**Which value of the biaxial strain in the (0001) plane gives Zn2TeS (R3m) the wanted volume per atom**

The aim was a volume per atom of 24.1 Å³ for Zn2TeS (R3m), within 0.1 Å³, by varying the biaxial strain in the (0001) plane. Calculations used PBEsol in GPAW. Only 0, +0.75, +1.5 and +2.25 % are available as settings for the runs.

At 0 %, the result is 23.3 Å³.

The current result is too low. Because stretching a crystal usually gives it more volume, the search moved to +1.5 %, which gave 23.8 Å³.

From a straight line through the last two results, the target lies at about +2.40 %. At +2.25 %, the closest setting, the value is 24.1 Å³.

The search stops here, since the result matches 24.1 Å³ within the tolerance.